The task is to find the share of Ti replaced by Ta at which TiB2 (P6/mmm) has a lattice parameter c of 3.1859 Å, to within 0.0050 Å. The calculations use PBEsol in Quantum ESPRESSO. We can only run the calculation at the following settings: 0, 33.3, 66.7 and 100 %.

We start at 100 % and obtain 3.2863 Å. The first run used a setting at one end of the range, and its value came out too high. That leaves only settings on one side, so the next run uses 66.7 %, which gives 3.2424 Å. Drawing a straight line through the last two points, we expect the target at about 24 %. At 33.3 %, the nearest setting we can use, the result is 3.2177 Å. The direction was right, the step too short. At 0 %, further on, the result is 3.1840 Å. This matches the target of 3.1859 Å within the tolerance, so the search stops after four runs. To hit 3.1859 Å exactly, interpolation between the runs suggests about 1.9 %.

The following table summarises the runs discussed so far, from first to last.

\begin{tabular}{lr}
\hline
share replaced (\%) & c (Å) \\
\hline
100 & 3.2863 \\
66.7 & 3.2424 \\
33.3 & 3.2177 \\
0 & 3.1840 \\
\hline
\end{tabular}